Among 8 crystals of space group P-62m that contain selenium, the aim is to find one with a density of 2.64 g/cm³, within 0.20 g/cm³, calculating one candidate at a time with PBEsol in GPAW. The mean atomic mass is already known for every candidate and is listed below.

| candidate | mean atomic mass (u) |
|---|---|
| K5AgSe3 | 60.0 |
| Zr6TeSe5 | 89.1 |
| Na5LiSe6 | 49.6 |
| K5CuSe3 | 55.1 |
| Cr3Ag2TeSe6 | 81.1 |
| LiY3Se2S3 | 58.6 |
| K5LiSe3 | 48.8 |
| K5NaSe3 | 50.6 |

The choice of the next candidate draws on earlier results for crystals of space group P-62m that contain selenium: there, a higher mean atomic mass mostly accompanies a higher density.

Starting with LiY3Se2S3, the calculation gives 2.89 g/cm³. To bring the value down, the next candidate is K5CuSe3, whose mean atomic mass is lower at 55.1 u. The result is 2.65 g/cm³. Here the tolerance is met, and this crystal is the one that was looked for.